# A crystal with a target volume per atom among crystals of space group Pm

The aim is to find which of 11 crystals of space group Pm has a volume per atom of 12.2 Å³, within 0.6 Å³. The volume per atom is calculated for one candidate at a time, with LDA in GPAW 26.7.0.

For all candidates, the mean atomic mass is known in advance. It is listed in the following table.

| candidate | mean atomic mass (u) |
|---|---|
| Ni4AgAuSn4 | 101 |
| HfPtSe2S2 | 99 |
| ZnBe2CdO4 | 32 |
| Ti2PtIrSi4 | 74 |
| SiGe5N8 | 36 |
| Ta3VSe10 | 99 |
| Ga3AlAs4 | 67 |
| Mg4Te2SeS | 58 |
| Ta3VO10 | 54 |
| Na2H2SeO | 24 |
| TiNbSiGe | 60 |

For crystals of space group Pm, earlier results link mean atomic mass and volume per atom. Those with a higher mean atomic mass mostly have a larger volume per atom. This relation guides the choice.

1. Beginning with ZnBe2CdO4, the calculated volume per atom is 9.5 Å³.
2. Being below the target, this calls for a candidate with a higher mean atomic mass. Ta3VO10, at 54 u, gives 12.8 Å³.

With this result, the target of 12.2 Å³ is met within the tolerance. The crystal sought has thus been found.